The task is to find one of 15 carbon-doped crystals whose maximum gap near the Fermi level is 4.075 eV, within 0.070 eV. The maximum gap near the Fermi level is obtained from calculations with PBEsol in VASP, made for a single candidate at a time. Previous calculations have already established the distance to the site's neighbours of the candidates, and these values are listed here.

| candidate | crystal structure | defect | mean distance to neighbours (Å) |
|---|---|---|---|
| GaInP2 | Pm | C-doped, cell of 24 atoms | 2.1094 |
| GaAlP2 | P3m1 | C-doped, cell of 36 atoms | 1.9961 |
| YSc2In3N6 | P3m1 | C-doped, cell of 36 atoms | 2.3378 |
| Al5GaN6 | P3m1 | C-doped, cell of 48 atoms | 1.9480 |
| Y2GaN3 | P3m1 | C-doped, cell of 24 atoms | 2.3042 |
| P3N5 | Imm2 | C-doped, cell of 32 atoms | 1.6773 |
| YInN2 | R-3m | C-doped, cell of 28 atoms | 2.3994 |
| B6AsP5 | Cm | C-doped, cell of 36 atoms | 1.6986 |
| SrSi6N8 | Imm2 | C-doped, cell of 30 atoms | 1.8105 |
| Si2GeN4 | Imma | C-doped, cell of 28 atoms | 1.9382 |
| Al4AsP3 | I-42m | C-doped, −0.5% biaxial strain in the (001) plane, cell of 32 atoms | 2.0063 |
| Sc3Al2N5 | R-3m | C-doped, cell of 40 atoms | 2.1582 |
| AlB5N6 | R3 | C-doped, cell of 48 atoms | 1.5790 |
| InAlN2 | P3m1 | C-doped, cell of 36 atoms | 2.0425 |
| Al4GaInN6 | P3m1 | C-doped, cell of 36 atoms | 1.9650 |

Earlier results for carbon-doped crystals show that those with a larger distance to the site's neighbours mostly have a smaller maximum gap near the Fermi level. This guides the choice among the candidates.

The search starts with C-doped YSc2In3N6, and the result is 1.119 eV. This is too low, so a crystal with a smaller distance to the site's neighbours comes next: C-doped AlB5N6, whose distance to the site's neighbours is 1.5790 Å. It gives 4.057 eV. That agrees with 4.075 eV within the tolerance, so this crystal is the one we were looking for.